This study identifies, by calculation, the pressure required for the lattice parameter c of Y2ScAlO6 (P-6m2) to equal 11.662 Å within 0.007 Å. All runs use PBEsol as implemented in VASP 6.6.1. The search is restricted to the discrete settings 0, 1.5, 3 and 6 GPa.

The search begins at 0 GPa, where the value is 11.732 Å. The present value is too high. Because pressure usually shortens the lattice parameters, the appropriate next setting is 3 GPa, and this yields 11.662 Å. As this matches 11.662 Å within the tolerance, the procedure is complete after two runs.